**Exercise: choosing among crystals that contain germanium by maximum zone-centre phonon frequency without LO shift**

Which of these 10 crystals that contain germanium reaches a maximum zone-centre phonon frequency without LO shift of 247.21 cm⁻¹, within 30.00 cm⁻¹? Candidates are calculated singly with PET-MAD-S 1.6 in UPET 0.3.1. Below, mean nearest-neighbour distance for each candidate, taken from earlier calculations.

```json
[
  {"candidate": "Ge2SnS3 (P-3m1)", "mean nearest-neighbour distance (Å)": 2.755},
  {"candidate": "Zn2Ge2SbAsP2 (P1)", "mean nearest-neighbour distance (Å)": 2.400},
  {"candidate": "PdPt3Si3Ge (Pm)", "mean nearest-neighbour distance (Å)": 2.446},
  {"candidate": "Hf3Si2GeN8 (Pm)", "mean nearest-neighbour distance (Å)": 1.846},
  {"candidate": "SiGe3Sn (R3m)", "mean nearest-neighbour distance (Å)": 2.474},
  {"candidate": "Ge3N4 (Fd-3m)", "mean nearest-neighbour distance (Å)": 1.918},
  {"candidate": "Ti8Si5Ge3 (P2/m)", "mean nearest-neighbour distance (Å)": 2.599},
  {"candidate": "Ge4Te3Se (Cm)", "mean nearest-neighbour distance (Å)": 2.713},
  {"candidate": "GeTe (R3m)", "mean nearest-neighbour distance (Å)": 2.827},
  {"candidate": "SiGePb2 (C222)", "mean nearest-neighbour distance (Å)": 2.905}
]
```

Guide: in earlier results for crystals that contain germanium, the maximum zone-centre phonon frequency without LO shift is mostly lower where the mean nearest-neighbour distance is larger.

Candidate 1 is PdPt3Si3Ge, which gives 377.80 cm⁻¹. This is too high, so a crystal with a larger mean nearest-neighbour distance comes next: Ti8Si5Ge3, with a mean nearest-neighbour distance of 2.599 Å. It gives 392.71 cm⁻¹. Against the rule of thumb, Ti8Si5Ge3 lands further from the target. Clearly mean nearest-neighbour distance alone does not decide, and we continue. To bring the value down, we choose a larger mean nearest-neighbour distance. Ge2SnS3 has 2.755 Å and gives 232.91 cm⁻¹. This is the crystal sought, found after three runs.